We want to find the share of Pb replaced by Sn at which PbO (single layer) has a lattice parameter a of 3.95 Å, give or take 0.01 Å. To do so, we run calculations with PBEsol in GPAW. The calculations can only be carried out at a fixed set of settings, namely 0, 25, 50 and 75 %.

Starting at 75 %, the calculation returns 3.81 Å.

The first run already used a setting at one end of the available range, and its result came out too low. That leaves only settings on one side to try, so the next run uses 25 %. It gives 3.90 Å.

Continuing in the same direction, to 0 %, gives 3.95 Å, since the previous step had not gone far enough.

This is close enough to the target of 3.95 Å, so the search stops after three runs.